This search asks which biaxial strain in the (010) plane gives VReMo2S8 (Imm2) a strain normal to the plane of -1.2 %, within 0.1 %. The calculations are done with PET-OMat-S+D3(BJ) in UPET 0.3.1. Runs can be done at -2.4, -1.2, +1.2 and +2.4 %, but not at any setting in between or beyond.

The search begins at +1.2 %, with a result of -0.6 %. So far the value is too high. Since a crystal that is stretched in a plane usually gets thinner across it, the next setting to try is +2.4 %, which gives -1.3 %.

That falls close enough to -1.2 %, and the search is done. Between the runs, an interpolated estimate for exactly -1.2 % is about +2.23 %.